Finding a crystal with a specified density among crystals that contain tellurium

We ask which of 14 crystals that contain tellurium has a density of 6.452 g/cm³, within 0.040 g/cm³. We compute the density for one candidate at a time with LDA in CP2K.

We list the candidates together with their known mean atomic masses.

```
candidate   structure  mean atomic mass (u)
HgPbTe2          P3m1                165.75
GeSnTe4        Cmc2_1                116.96
SnBiSbTe4      P2_1/m                137.12
GeBiSbTe4       I-4m2                130.54
Ga2Te2Se         C2/m                 94.72
CdGeTe2        I4/mcm                110.06
Ge2SnTe2Se         P1                 99.69
Zn6Te5Se        P-4m2                 92.44
Sb4Te5Se         R-3m                120.40
GaInTeSe2         R3m                 94.02
Ge2Pb3Te5        R-3m                140.49
CdHgTeSe         Pmm2                129.89
In2Te2S           R3m                103.38
BiSb3Te3S3         Cm                105.32
```

The choice of candidates follows a trend in earlier results for crystals that contain tellurium. There, a higher mean atomic mass mostly comes with a higher density.

We start with Ge2Pb3Te5, which gives 7.949 g/cm³. Since the value is above the target, we try Zn6Te5Se, with a lower mean atomic mass of 92.44 u. This gives 5.819 g/cm³. By a linear estimate, the target corresponds to a mean atomic mass of about 106.72 u. BiSb3Te3S3, at 105.32 u, is the nearest remaining choice. It yields 6.426 g/cm³. With this result inside the tolerance, the search identifies this crystal and stops.